This search addresses the number of layers at which MoS2 (R3m) attains a band gap of 0.97 eV (tolerance 0.04 eV), using FLEUR MaX-R8.1 at the PBE level. Structural relaxation was performed separately, using PBE+D3(BJ), before the properties were computed. Runs could be performed at 1, 2, 3 and 4 layers only.

A value of 1.19 eV results from the initial calculation at 2 layers.

As this value lies above the target and the direction of change is not yet known, a second run is performed at 1 layer, giving 1.78 eV.

Since the previous step increased the deviation, a run on the opposite side, at 3 layers, is performed and gives 0.98 eV.

This result is within the tolerance, so the search was concluded.

A complete list of the runs, in order of execution, is provided in the following table.

```
layers  band gap (eV)
2                1.19
1                1.78
3                0.98
```